The question here is at which pressure the band gap of Mg2CdGe3O6 (Cm) reaches 1.33 eV, within 0.01 eV. We answer it with PBEsol calculations in GPAW. The list of possible settings is short: 0, 3, 6 and 9 GPa. Nothing outside that list can be run.

First we try 0 GPa. The result is 1.36 eV.

Starting at the edge of the available settings gave a value above what we want. Nothing lies past that edge, so the search can only continue inward, with 3 GPa. That run gives 1.33 eV.

This is close enough to 1.33 eV, and we can stop after two runs.